Identification of a crystal with a given Young's modulus among crystals with the rock-salt structure

One of 11 crystals with the rock-salt structure is to be identified whose Young's modulus comes to 104 GPa, within 20 GPa. The candidates are calculated in turn with PBEsol in VASP. The following table lists the candidates together with their mean nearest-neighbour distance, taken from earlier calculations.

```
candidate	mean nearest-neighbour distance (Å)
EuO	2.48
ZrGe	2.71
TaB	2.28
ZrB	2.43
LiH	1.99
SrO	2.57
BN	1.74
AlN	2.02
TiAs	2.56
GaN	2.11
BaO	2.77
```

Earlier results for crystals with the rock-salt structure show that those with a larger mean nearest-neighbour distance mostly have a lower Young's modulus. This guides the choice of the next candidate.

The first calculation, for GaN, yields a Young's modulus of 377 GPa.

This is too high, so a crystal with a larger mean nearest-neighbour distance is taken next: EuO, with a mean nearest-neighbour distance of 2.48 Å. It gives 179 GPa.

A straight line through the last two results places the target at a mean nearest-neighbour distance of about 2.62 Å. Of the remaining candidates, SrO comes nearest (2.57 Å), and it gives 148 GPa.

The last two results, connected by a straight line, point to a mean nearest-neighbour distance of about 2.70 Å. The next candidate is therefore ZrGe, whose mean nearest-neighbour distance of 2.71 Å is closest. Its result is 133 GPa.

Since the value is too high, the search moves to a larger mean nearest-neighbour distance and takes BaO (2.77 Å), which yields 97 GPa.

The crystal sought has thereby been found, after five runs in total.